# Adjusting the pressure to set the mean nearest-neighbour distance of In2SeS (Pmn2_1)

The search concerned In2SeS (Pmn2_1): at which pressure would its mean nearest-neighbour distance be 2.5751 Å, within 0.0006 Å? It was carried out with PBE in Quantum ESPRESSO. Calculations could be performed at 0, 2, 4 and 6 GPa, and at these settings alone.

A first run was made at 2 GPa. It gave 2.5838 Å. So far the result had been too high. It is known that pressure usually brings the atoms closer together. The search therefore moved to 4 GPa, and this gave 2.5798 Å. A straight line through the two most recent runs met the target at roughly 6.4 GPa. Since 6 GPa was the nearest available setting, it was taken next. It gave 2.5747 Å. With this value inside the tolerance, the search was complete after three runs.